Determination of the strain along [100] under uniaxial stress required for a target minimum direct gap in BaTiO3 (P4mm)

Calculations at the r2SCAN level with the unnamed code were used to find the strain along [100] under uniaxial stress for which the minimum direct gap of BaTiO3 (P4mm) equals 2.74 eV to within 0.01 eV. Runs can be performed only at the settings -2, -1, 0, +1 and +2 %, and no intermediate values are accessible.

The first calculation, performed at 0 %, yielded 2.70 eV.

The first result is below the target, so a second point at -1 % was calculated to find the direction of change. A value of 2.74 eV was obtained.

This result agrees with the target within the tolerance, so that no further runs were required.